### Finding the share of Os replaced by Ru at which Al2Os (I4/mmm) reaches a chosen entropy at 298 K

This part asks at which share of Os replaced by Ru the entropy at 298 K of Al2Os (I4/mmm) comes to 22.47 J/(K·mol of atoms), with a tolerance of 0.04 J/(K·mol of atoms). To answer this, calculations were run with PBEsol in VASP. No settings other than 0, 25, 50, 75 and 100 % can be used in the calculations.

Starting at 25 %, the calculated value is 22.73 J/(K·mol of atoms). Because the result is too high and the direction is not yet known, a second run is made at 0 %. This gives 23.02 J/(K·mol of atoms). A straight line through the last two runs reaches the target at about 47 %. The nearest setting available is 50 %, which gives 22.46 J/(K·mol of atoms). With this value inside the tolerance, the search is finished.